### B2AsN (P-4m2): setting the in-plane stress by biaxial strain in the (110) plane

The question is which biaxial strain in the (110) plane brings the in-plane stress of B2AsN (P-4m2) to 4.3 GPa, within 0.5 GPa. Calculations with PBEsol in VASP answer it. Runs are possible only at -1, -0.5, +0.5 and +1 %.

Starting at +0.5 % yields 2.2 GPa. The value so far is too low. It is known that more stretching needs more tensile stress. This points to +1 %. The run there gave 4.4 GPa. This meets the target of 4.3 GPa within the tolerance. The search stops after two runs.